## Strain along [001] under uniaxial stress as a means of setting the uniaxial stress of Zr2TiNbSi4 (Pmmm)

For Zr2TiNbSi4 (Pmmm), we seek the strain along [001] under uniaxial stress that yields a uniaxial stress of -0.6 GPa to within 0.1 GPa, by means of PBE calculations in VASP. The search is restricted to the discrete settings -1, -0.5, +0.5 and +1 %.

At +1 %, the first run returns 1.3 GPa. The present value is too high. Because more stretching needs more tensile stress, the appropriate next setting is +0.5 %, and this yields 0.6 GPa. A linear estimate from the two latest runs gives approximately -0.36 %. Running at the nearest available setting, -0.5 %, yields -0.6 GPa. Agreement with -0.6 GPa is thus achieved within the tolerance, concluding the search after three runs.

The runs are tabulated below in the order in which they were made.

\begin{tabular}{lr}
\hline
strain (\%) & uniaxial stress (GPa) \\
\hline
1 & 1.3 \\
0.5 & 0.6 \\
-0.5 & -0.6 \\
\hline
\end{tabular}